Using rev-vdW-DF2 in VASP, we look for the strain along [100] under uniaxial stress that brings the transverse strain of WMo3Te8 (Pmm2) to −0.096 %, allowing a tolerance of 0.020 %. Calculations are available only at the following settings: -1, -0.5, +0.5 and +1 %.

At −0.5 %, the initial run returns 0.096 %.

The current value is too high, and the physics offers a clear guide here: a crystal that is stretched in one direction usually shrinks across it. Following this, the search turns to +0.5 %, where the value is −0.105 %.

This meets the target of −0.096 % within the tolerance, which concludes the search after two runs.